### Which biaxial strain in the (100) plane gives Ca3Zr3Sn2C2 (P-4m2) the wanted density

For Ca3Zr3Sn2C2 (P-4m2), we vary the biaxial strain in the (100) plane and calculate the density with PBEsol in GPAW until it meets 5.361 g/cm³, within 0.009 g/cm³. For this question, the workflow performs runs at -1, -0.5, 0, +0.5 and +1 % and at no intermediate setting.

Starting at +0.5 %, the calculation gives 5.261 g/cm³. Because stretching a crystal usually lowers its density, a result that is too low points to -0.5 % as the next setting. That run gives 5.346 g/cm³. Since the last step did not go far enough, the next run lies beyond it, at -1 %, and gives 5.389 g/cm³. The search ends without a match. -1 % and -0.5 % are adjacent settings whose results enclose the target of 5.361 g/cm³, but neither lies within the tolerance. The best result comes from -0.5 %, which gives 5.346 g/cm³. Interpolating linearly, the target corresponds to about -0.67 %.

The following table collects every run from this report in the order of execution.

| strain (%) | density (g/cm³) |
|---|---|
| 0.5 | 5.261 |
| -0.5 | 5.346 |
| -1 | 5.389 |